**Looking among crystals that contain platinum for a given volume per atom**

Aim: find which of 15 crystals that contain platinum reaches a volume per atom of 13.9 Å³, give or take 0.4 Å³. Method PBEsol, program VASP, one crystal at a time. The mean atomic mass of each candidate, known before the search:

<table>
<tr><th>candidate</th><th>structure</th><th>mean atomic mass (u)</th></tr>
<tr><td>Ba2AuPtAs2</td><td>Amm2</td><td>136.09</td></tr>
<tr><td>PtMo3</td><td>Cu3Au type</td><td>120.73</td></tr>
<tr><td>MnCoNi3Pt3</td><td>P-4m2</td><td>109.40</td></tr>
<tr><td>Pt6Si2Ge</td><td>P-6</td><td>144.36</td></tr>
<tr><td>Co4PdPt2Ir</td><td>P2/c</td><td>115.57</td></tr>
<tr><td>MnNi6Pt</td><td>Pmm2</td><td>75.27</td></tr>
<tr><td>ZrPt4MoSi6</td><td>Pm</td><td>94.67</td></tr>
<tr><td>GaCd3Pt2</td><td>Pn-3m</td><td>132.85</td></tr>
<tr><td>ZrTaZnPt</td><td>P4mm</td><td>133.16</td></tr>
<tr><td>Ti2TaPtSi4</td><td>Pmmm</td><td>73.01</td></tr>
<tr><td>NiPt3Si4</td><td>Cmc2_1</td><td>94.53</td></tr>
<tr><td>CaHfPt10</td><td>P6/mmm</td><td>180.78</td></tr>
<tr><td>Ga2Pt</td><td>P4/mmm</td><td>111.51</td></tr>
<tr><td>CoNi6Pt</td><td>Fm-3m</td><td>75.77</td></tr>
<tr><td>CoPtSiGe</td><td>Pmc2_1</td><td>88.68</td></tr>
</table>

In earlier results for crystals that contain platinum, mean atomic masses and volumes per atom mostly rise together, a higher mean atomic mass with a larger volume per atom. That guides which candidate I try.

Run 1 is PtMo3, giving 15.1 Å³. Since the value is too high, I pick Ga2Pt, whose mean atomic mass is lower at 111.51 u. Result: 17.7 Å³. The result for Ga2Pt moved away from the target, against the rule of thumb, so mean atomic mass is not all that counts. I carry on. Since the value is too high, I pick CoNi6Pt, whose mean atomic mass is lower at 75.77 u. Result: 11.1 Å³. Linear estimate: a mean atomic mass of about 90.93 u. Among the remaining crystals CoPtSiGe comes closest at 88.68 u. It gives 13.7 Å³. This crystal meets the target of 13.9 Å³, and the search is over.